At which biaxial strain in the (111) plane does the density of InN (zinc blende) reach 6.62 g/cm³, within 0.02 g/cm³? We answer this with r2SCAN calculations in VASP. Keep in mind that runs can be done at 0, +1, +2 and +3 % and nowhere in between.

The first run, at +1 %, gives 6.74 g/cm³. So far the result is too high. We know that stretching a crystal usually lowers its density, so we move to +3 % and get 6.56 g/cm³. A linear estimate from the last two runs points to about +2.3 %, so we run at +2 %, the closest setting, and get 6.65 g/cm³. The target of 6.62 g/cm³ lies between the results for +2 % and +3 %, yet both miss the tolerance. We therefore report +2 %, the closer one, with 6.65 g/cm³. Drawing a line between the two results, we would reach the target near +2.3 %.